### Choosing the share of Sc replaced by Al that gives Sc2O3 (R-3c) a target transverse speed of sound

At which share of Sc replaced by Al does Sc2O3 (R-3c) reach a transverse speed of sound of 5.263 km/s, within 0.040 km/s? This is answered with rigid-ion Morse calculations in LAMMPS 22 Jul 2025. Only the settings 0, 25, 50, 75 and 100 % are available for calculation.

The first run, at 50 %, gives 5.173 km/s.

The result is below the target. A second run at 75 % is needed to find the direction. It gives 5.289 km/s.

The target is met at 75 %, with 5.289 km/s. In total, two runs were made.

Interpolating between the runs, the exact target of 5.263 km/s lies at about 69.4 %.